### Search among crystals that contain molybdenum for a target Debye temperature

Among 13 crystals that contain molybdenum, one with a Debye temperature of 570.0 K is sought. The tolerance is 20.0 K. Calculations use MACE-MPA-0 in MACE and cover one candidate per run.

The table lists the known mean atomic mass of each candidate.

| candidate | mean atomic mass (u) |
|---|---|
| HfCo2MoSi2 (Pmn2_1) | 75 |
| HfMoSi4 (P4/mmm) | 64 |
| WMo (Cmme) | 140 |
| RhMo (P4/mmm) | 99 |
| La2ZnMo3O10 (I-4m2) | 49 |
| CrMoN2 (P3m1) | 44 |
| NbRu4Mo (C2/m) | 99 |
| Cu2Mo (P6/mmm) | 74 |
| Zr4W3MoSi8 (Pm) | 77 |
| Ta4NbMo (C2/m) | 152 |
| Nb2MoCN2 (I4/mmm) | 54 |
| TiRu2Mo (P4/mmm) | 86 |
| AlMoN2 (Pmma) | 38 |

Earlier results for crystals that contain molybdenum show a trend. Those with a higher mean atomic mass mostly have a lower Debye temperature. This guides the choice of candidates.

1. The first candidate is NbRu4Mo. Its Debye temperature comes out as 314.4 K.
2. The last result is too low. A crystal with a lower mean atomic mass is next. This is AlMoN2, with a mean atomic mass of 38 u. It gives 736.3 K.
3. By a straight line through the last two points, the target needs a mean atomic mass of about 62 u. Of the remaining crystals, HfMoSi4 is closest with 64 u. It yields 562.0 K.

This crystal is the one sought. The search ends after three runs.